# Which of the crystals of three elements meets a target mean nearest-neighbour distance

To find a mean nearest-neighbour distance of 2.2154 Å, within 0.0300 Å, among 11 crystals of three elements, we evaluate the candidates one at a time with HSE06 in the unnamed plane-wave code. The table below lists the mean atomic mass of each candidate, which is already known.

```
candidate         structure  mean atomic mass (u)
Cr4AlGa              P4/nmm                  50.8
BaFeO3     cubic perovskite                  48.2
In2BiSb               P-4m2                 140.1
ZrNb3N4               Pm-3m                  53.2
InAuSn               I4/mmm                 143.5
CaPb3F8               Pm-3m                  67.8
GeSn2Se4               C2/m                  89.4
TaWGe                P4/nmm                 145.8
HfTi2Te3              P-62c                 109.5
HfCuN2                 P3m1                  67.5
Ti7TaC4                 R3m                  47.0
```

Earlier results for crystals of three elements show that those with a higher mean atomic mass mostly have a larger mean nearest-neighbour distance, and this guides the choice of the next candidate.

The search starts with InAuSn, whose mean nearest-neighbour distance comes out at 2.8573 Å.

Too high, so we pick a crystal with a lower mean atomic mass. The choice is CaPb3F8, at 67.8 u, which gives 2.4632 Å.

That is too high, so the next candidate has a lower mean atomic mass: Ti7TaC4, at 47.0 u. It gives 2.0862 Å.

From the last two results, a linear estimate places the target at a mean atomic mass of about 54.1 u. We choose ZrNb3N4, whose mean atomic mass of 53.2 u is nearest, and obtain 2.2122 Å.

This meets the target of 2.2154 Å, so this crystal is the one sought.